Target: mean nearest-neighbour distance of Zr2Sn3Se10 (C2/m) at 2.6809 Å ± 0.0009 Å. Variable: strain along [010] under uniaxial stress. Method r2SCAN+D3(BJ), program VASP. Runs are available only at -1.6, -0.8, 0, +0.8 and +1.6 %.

First run at 0 % gives 2.6790 Å. The result is too low, and stretching a crystal usually moves its atoms apart. That points to +1.6 %, which was run next and gives 2.6866 Å.

The results at 0 % and +1.6 % enclose the target, so +0.8 % is next. Result: 2.6837 Å. Search ends without a match. The target, 2.6809 Å, falls between the results for the adjacent settings 0 % and +0.8 %, and both miss the tolerance. 0 % comes closest with 2.6790 Å. A straight line between them crosses the target near +0.32 %.

For reference, the runs in the order performed:

```
strain (%)  mean nearest-neighbour distance (Å)
0                                        2.6790
1.6                                      2.6866
0.8                                      2.6837
```